## GeSb2Te4 (I-4m2): setting mean nearest-neighbour distance by pressure

Target for GeSb2Te4 (I-4m2): mean nearest-neighbour distance of 3.013 Å, tolerance 0.003 Å. The setting varied is pressure. Calculations use PBE in VASP. Only 0, 0.5, 1 and 2 GPa are open for calculation.

The first calculation, at 0 GPa, returns 3.028 Å. Current result: too high. Because pressure usually brings the atoms closer together, 1 GPa is the setting to try next. The run gives 3.001 Å.

Drawing a line through the last two results gives about 0.56 GPa. At 0.5 GPa the result is 3.014 Å. The target is met within tolerance after three runs. No further runs.